Using VASP with PBEsol, we search for the pressure at which the volume per atom of SnPbPF (Amm2) equals 21.812 Å³, allowing 0.090 Å³. Runs can be performed at 0, 1, 2 and 4 GPa, but not at any intermediate setting.

The first calculation, at 0 GPa, yields 22.307 Å³. The value we have is too high, and pressure lowers the volume per atom. This places the next run at 2 GPa, which returns 21.308 Å³.

A straight line through the last two runs reaches the target at about 1.0 GPa. The nearest available setting, 1 GPa, gives 21.759 Å³. The run at 1 GPa gives 21.759 Å³ and meets the target, so the search ends after three runs.